# Finding the strain along [001] under uniaxial stress that gives AlGaIn4N6 (Cm) a chosen uniaxial stress

The goal is to find the strain along [001] under uniaxial stress that gives AlGaIn4N6 (Cm) a uniaxial stress of −1.477 GPa, within 0.300 GPa. Calculations with PET-OMAD-S in UPET 0.3.1 are used for this. The set of possible settings is -2, -1, +1 and +2 %, and no others can be run.

I started at −2 %. This gives −3.190 GPa. So far the result is too low. Since more stretching needs more tensile stress, the next setting should be +1 %. The run with +1 % gives 1.660 GPa. The last two runs define a straight line. This line reaches the target at roughly −0.9 %. The run at the nearest setting, −1 %, gives −1.593 GPa. The target of −1.477 GPa is met within the tolerance. The search took three runs.